Identifying a crystal with a specified maximum zone-centre phonon frequency without LO shift among crystals that contain gallium

Among 9 crystals that contain gallium, a crystal is sought whose maximum zone-centre phonon frequency without LO shift lies within 20.0 cm⁻¹ of 629.5 cm⁻¹. The maximum zone-centre phonon frequency without LO shift is obtained candidate by candidate from r2SCAN calculations in the unnamed plane-wave code. Earlier calculations give the following values of the volume per atom for the candidates.

| candidate | structure | volume per atom (Å³) |
|---|---|---|
| GaIn3Cd2O8 | R-3m | 13.25 |
| AlGa3InN5 | R3m | 11.98 |
| Ga2In5As7 | R3m | 26.87 |
| Al2Ga2SbP3 | Amm2 | 22.44 |
| Ga3In2N5 | R3m | 13.02 |
| GaInCdO4 | R3m | 12.73 |
| AlGa3Bi2As2 | Cmm2 | 27.16 |
| GaIn2Sb3 | Imm2 | 32.98 |
| Sc2GaCo | P4/mmm | 17.26 |

For crystals that contain gallium, a larger volume per atom has mostly been accompanied by a lower maximum zone-centre phonon frequency without LO shift in earlier results. This relation is used to direct the search.

The first candidate is AlGa3Bi2As2, whose maximum zone-centre phonon frequency without LO shift comes out as 320.1 cm⁻¹. Because the result is too low, a candidate with a smaller volume per atom followed, namely Sc2GaCo with 17.26 Å³. The calculated value is 266.2 cm⁻¹. The result for Sc2GaCo did not follow the rule of thumb and moved away from the target. The volume per atom is therefore not the sole determinant, and the search continues. Since the value falls short of the target, the next candidate was chosen with a smaller volume per atom. This is AlGa3InN5, at 11.98 Å³, and the result was 787.5 cm⁻¹. The last two results, taken on a straight line, point to a volume per atom of approximately 13.58 Å³. This is best matched among the remaining crystals by GaIn3Cd2O8, with 13.25 Å³. The result was 624.6 cm⁻¹. This crystal is therefore the one sought, and the search is concluded after four runs.